Of 14 crystals that contain nitrogen, one is sought whose mean nearest-neighbour distance comes to 2.0495 Å, within 0.0100 Å. Each candidate is calculated in turn with PW91 in VASP 6.6.1. The mean atomic mass of the candidates, known in advance, is listed below.

| candidate | mean atomic mass (u) |
|---|---|
| Ti2Nb3N5 (I4/mmm) | 44.4 |
| AlN (zinc blende) | 20.5 |
| InN (WC type) | 64.4 |
| Zr2HfTaN4 (P-6m2) | 74.7 |
| YScAl2N4 (C2) | 30.5 |
| Sn3N4 (I-43d) | 58.9 |
| ZrTiMo4N6 (P-3m1) | 50.6 |
| HfRuN2 (P-6m2) | 76.9 |
| Zr2TaNbN4 (P-6m2) | 64.0 |
| TiMoCN (P3m1) | 42.5 |
| ScAl2GaN4 (P-42m) | 28.1 |
| TaN (zinc blende) | 97.5 |
| ZrHf3N4 (Pm-3m) | 85.3 |
| MoN (NiAs type) | 55.0 |

For crystals that contain nitrogen, earlier results link a higher mean atomic mass to a larger mean nearest-neighbour distance in most cases. The choice of the next candidate follows this trend.

First comes Zr2TaNbN4. Its mean nearest-neighbour distance is 2.2409 Å. Too high, so the search moves to a lower mean atomic mass. The choice is ScAl2GaN4, with 28.1 u, which gives 1.9509 Å. A linear estimate from the last two results points to a mean atomic mass of about 40.3 u. The closest remaining candidate is TiMoCN, at 42.5 u, which gives 2.1624 Å. By a linear estimate, the target lies at a mean atomic mass of about 34.8 u. The next candidate is YScAl2N4, nearest at 30.5 u, with a result of 2.0907 Å. After four runs, no crystal has been found. The results and the guiding rule place the mean atomic mass of the wanted crystal between 28.1 u and 30.5 u. None of the remaining candidates has a mean atomic mass in this interval. The nearest value, 2.0907 Å, belongs to YScAl2N4.